This section looks for the biaxial strain in the (0001) plane at which Si3N4 (P31c) has a band gap of 5.172 eV. A deviation of 0.020 eV is allowed. The calculations use r2SCAN in VASP 6.6.1. A relaxation with PBE was done first. The calculations here use the resulting structures. The set of possible settings is -1, -0.5, 0, +0.5 and +1 %, and no others can be run.

The first run, at 0 %, gives 5.271 eV. This value is too high. One run does not show which way to go. So a second run is made at -1 %. It gives 5.464 eV. A linear estimate from the last two runs puts the target near +0.51 %. The closest setting I can use is +0.5 %. The result there is 5.170 eV. The result matches 5.172 eV within the tolerance. So the search stops after three runs.